### Searching films with (11-20) faces for a target electron affinity

Among 9 films with (11-20) faces, we search for one with an electron affinity of 3.911 eV within 0.100 eV. Candidates are computed one by one using HISS in the unnamed plane-wave code. Crystal structures were relaxed beforehand with PBEsol.

The table below lists the band gap of each candidate, known from earlier calculations.

```
candidate         crystal structure                     film  band gap (eV)
GdGaO3(11-20)                     –   7 Å, Ga at the surface          3.908
Ag6TeO6(11-20)                  R-3                   10.3 Å          1.991
Gd2O3(11-20)                  P-3m1                    5.6 Å          3.616
PbTe(11-20)                       –  11 Å, Pb at the surface          0.235
GdScO3(11-20)                     –   7 Å, Sc at the surface          4.815
Hg2Pb3Te5(11-20)                  –  11 Å, Hg at the surface          0.764
LaGdO3(11-20)                     –   7 Å, La at the surface          4.153
GeSn4Te5(11-20)                R-3m                    8.8 Å          0.815
Ge2Pb3Te5(11-20)                  –  11 Å, Ge at the surface          0.440
```

Within films with (11-20) faces, previous results link a larger band gap mostly to a smaller electron affinity. The next candidate is chosen with this in mind. The first candidate, Gd2O3(11-20), gives an electron affinity of 1.222 eV. Next is Ge2Pb3Te5(11-20), whose band gap of 0.440 eV is smaller. Its result is 4.487 eV. Next comes GeSn4Te5(11-20), whose band gap of 0.815 eV is closest to the linear estimate of 1.000 eV. Its result is 3.892 eV. With a result of 3.892 eV, GeSn4Te5(11-20) reaches the target of 3.911 eV in three runs.